Objective: the strain along [010] under uniaxial stress at which SnPbSe2 (Amm2) has a density of 7.274 g/cm³, to within 0.004 g/cm³. Method: rev-vdW-DF2 as implemented in VASP 6.6.1. Calculations are available only at the following settings: -1, 0, +1 and +2 %.

The search starts at 0 %, giving 7.246 g/cm³.

The current value is too low. Since stretching a crystal usually lowers its density, the next run uses -1 % and gives 7.275 g/cm³.

The target of 7.274 g/cm³ is thus reached within tolerance after two runs.